The aim here is to find the biaxial strain in the (0001) plane that gives AlInO3 (P6_3/mmc) a band gap of 2.37 eV, within 0.01 eV. I ran the calculations with PBEsol in GPAW. The settings are limited to -1.5, -0.75, 0, +0.75 and +1.5 %, so any run has to use one of them.

At 0 %, the first run gave 2.30 eV.

The result lies below the target, but one run says nothing about the direction, so I added a run at -0.75 %. That gave 2.37 eV.

Since this lies within the tolerance, no further runs were needed. The search took two runs in total.